Searching crystals that contain sulfur for a chosen band gap

The target is a band gap of 0.65 eV, within 0.08 eV, and the candidates are 11 crystals that contain sulfur. Calculations with TASK in GPAW 26.7.0 are run for one of them at a time. Before these calculations, the structures had been relaxed with a different method, r2SCAN.

The mean atomic mass is already known for each candidate, as listed below.

| candidate | structure | mean atomic mass (u) |
|---|---|---|
| CdS | wurtzite | 72 |
| ZnS | P6_3mc | 49 |
| GaAsS4 | I-4 | 45 |
| Mg3Zn2Cd5Se4S6 | P1 | 64 |
| Mg3ZnSeS3 | Pmm2 | 39 |
| ZnS | zinc blende | 49 |
| ZnCd4Se2S3 | Imm2 | 77 |
| Mg2Zn2SeS3 | Pmm2 | 44 |
| MgZn2Se2S | Imm2 | 58 |
| CdHg2Se2S | Imm2 | 117 |
| NaIrS2 | P-3m1 | 70 |

Earlier results for crystals that contain sulfur show that those with a higher mean atomic mass mostly have a smaller band gap, and this guides the choice.

For CdS, the first candidate, the band gap is 2.67 eV. We are above the target, so we move to a higher mean atomic mass and take CdHg2Se2S (117 u). The result is 0.65 eV. This is the crystal we were looking for, and the search ends here.